At which biaxial strain in the (001) plane does the strain normal to the plane of Ba2SrTi3O9 (Cmmm) reach 2.347 %, to within 0.200 %? Calculations with rigid-ion Morse in LAMMPS are used to find out. Calculations can be run only at the following settings: -2, -1, +1 and +2 %.

The search starts at +2 %. The result there is -2.046 %. As things stand the result is too low. We know that a crystal that is stretched in a plane usually gets thinner across it, and this points towards +1 %. That setting gives -1.056 %. From the last two runs, a linear estimate places the target near -2.4 %. The run at -2 %, the nearest available, yields 2.369 %. Since this is close enough to 2.347 %, the search ends at this point.